Screening crystals that contain arsenic for a target maximum zone-centre phonon frequency without LO shift

Which of 11 crystals that contain arsenic reaches a maximum zone-centre phonon frequency without LO shift of 187.9 cm⁻¹, within 7.0 cm⁻¹? Candidates are calculated one after another with optB88-vdW in CP2K. The volume per atom of each candidate is known from earlier calculations and is listed below.

```
candidate    structure  volume per atom (Å³)
As2Te2Se          R-3m                  28.1
GaAs       zinc blende                  24.1
SrHg2As2          R-3m                  28.4
In3As2P          I-4m2                  28.9
Au3AsSeS2           Cm                  23.3
AlGa2As2P        I-4m2                  22.9
AuSnAs              C2                  26.3
TaWAs2            Pmm2                  17.2
ZnCdAsCl          P3m1                  27.3
Al3AsSeS2           Cm                  21.7
In2SbAs           P3m1                  33.4
```

Earlier results for crystals that contain arsenic show that those with a larger volume per atom mostly have a lower maximum zone-centre phonon frequency without LO shift. This guides the choice of the next candidate. Candidate one, ZnCdAsCl, yields 244.3 cm⁻¹. To bring the value down, In3As2P (volume per atom 28.9 Å³, so larger) is tried: 285.6 cm⁻¹. For In3As2P, the result departs from the target despite its volume per atom. The search goes on. In2SbAs follows, chosen for its larger volume per atom of 33.4 Å³. Result: 192.7 cm⁻¹. The target is met within the tolerance, and this crystal ends the search.